# Tuning the formation energy of ZrO2 (P2_1/c) through the share of Zr replaced by Hf

The formation energy of ZrO2 (P2_1/c) should come to -3.662 eV/atom, within 0.006 eV/atom. The question is which share of Zr replaced by Hf achieves this, and PBEsol calculations in VASP settle it. The calculations could be run only at 0, 25, 50, 75 and 100 %.

The search begins at 100 %, which gives -3.689 eV/atom. Starting at one end of the range gave a value below the target. The search can now only go in one direction. It continues with 75 %. The result there is -3.658 eV/atom. The value falls within the tolerance. With two runs, the search is complete. By interpolation, the value would hit -3.662 eV/atom exactly at roughly 78.2 %.